Which of the 9 crystals that contain tungsten has a density of 6.7 g/cm³, to within 0.3 g/cm³? Calculations with PBEsol in the unnamed code answer this, taking one candidate at a time. The mean atomic mass of each candidate is already known and is listed below.

| candidate | mean atomic mass (u) |
|---|---|
| NbW2CN2 (P3m1) | 83.4 |
| Nb3W5 (R32) | 149.7 |
| W3TeO12 (Pmm2) | 54.4 |
| CrWN2 (R3) | 66.0 |
| Ti3Al2W (P4/mmm) | 63.6 |
| TaW7 (C2/m) | 183.5 |
| Nb5Cr4W (P4/mmm) | 85.6 |
| TaAl6W (C2/m) | 65.8 |
| WMoC (R3m) | 97.3 |

Earlier results for crystals that contain tungsten show that those with a higher mean atomic mass mostly have a higher density. This guides the choice of the next candidate.

The first run, on Nb5Cr4W, yields 9.6 g/cm³.

The result exceeds the target. The next candidate has a lower mean atomic mass: Ti3Al2W (63.6 u), giving 6.7 g/cm³.

With this result the crystal matches the target of 6.7 g/cm³ within the tolerance, and the search stops.